Here's a search for the pressure at which LiF (rock salt) has a lattice parameter a of 3.97 Å (tolerance 0.01 Å). All runs are WC, done in GPAW. For reference, the setup only allows runs at 0, 2.5, 5, 7.5 and 10 GPa.

I started at 0 GPa and got 4.05 Å.
The current value is too high, and pressure usually shortens the lattice parameters. That makes 5 GPa the sensible next step. It gave 3.97 Å.
That sits within the tolerance of the target, so no further runs are needed. Total: two runs.